Which of 11 crystals of space group P4/mmm that contain oxygen gives a density of 6.552 g/cm³? We accept results within 0.100 g/cm³. Calculations use PET-OMAD-S in UPET 0.3.1, one candidate at a time. Known values of mean atomic mass for the candidates:

| candidate | mean atomic mass (u) |
|---|---|
| Ba2NbInO6 | 58 |
| SrTiAl2O6 | 29 |
| Sr2TiNbO6 | 41 |
| BaSr2Sn3O9 | 54 |
| Y2ScAlO6 | 35 |
| W3MoO12 | 52 |
| NaInO | 51 |
| NaLaTi2O6 | 35 |
| ZrTiPb2O6 | 65 |
| BaHf2PbO6 | 80 |
| Ba2YTi3O8 | 45 |

In earlier results for crystals of space group P4/mmm that contain oxygen, candidates whose mean atomic mass is higher mostly have a density that is higher. We rely on this when choosing. The search begins with Ba2YTi3O8, which gives 5.999 g/cm³. The value falls short. NaInO has a higher mean atomic mass, namely 51 u. We calculate it and get 5.093 g/cm³. The rule of thumb fails for NaInO. Its result moved away from the target, so the mean atomic mass is not the whole story. Since the value is too low, we look for a higher mean atomic mass. ZrTiPb2O6 has 65 u. It gives 8.190 g/cm³. Drawing a straight line through the last two results gives a mean atomic mass of about 58 u. We pick Ba2NbInO6, whose mean atomic mass of 58 u is closest. It gives 6.715 g/cm³. The last two results suggest, by a straight line, a mean atomic mass of about 57 u. Among those left, BaSr2Sn3O9 is nearest with 54 u. It yields 6.618 g/cm³. We have our crystal. BaSr2Sn3O9 yields 6.618 g/cm³, within range of 6.552 g/cm³, after five runs.